Here the task is to find, among 8 crystals of space group P6_3mc that contain tellurium, a crystal whose minimum direct gap is 2.3 eV, with a tolerance of 0.1 eV. Each candidate is calculated separately with HSE06@PBE, running GPAW 26.7.0. For the structures I relied on a prior relaxation with PBEsol, a separate method from the one behind these numbers.

The table below lists the mean atomic mass of each candidate, which is already known.

| candidate | mean atomic mass (u) |
|---|---|
| Cd3Te2Se | 111.90 |
| MgZn3Te4 | 91.36 |
| Zn2CdTe3 | 104.33 |
| Zn3PbTe4 | 114.22 |
| MgTe | 75.95 |
| Zn3HgTe4 | 113.39 |
| ZnTe | 96.49 |
| MgZnCdTe3 | 97.48 |

For crystals of space group P6_3mc that contain tellurium, I know from earlier results that the minimum direct gap mostly falls as the mean atomic mass rises. Where I need a smaller minimum direct gap, I pick a candidate whose mean atomic mass is higher.

1. Starting with MgTe, I get 3.3 eV.
2. Since the value lies above the target, I choose a crystal with a higher mean atomic mass. This is ZnTe (96.49 u), which gives 2.2 eV.

The result lies within the tolerance of the target, which makes this the crystal I wanted.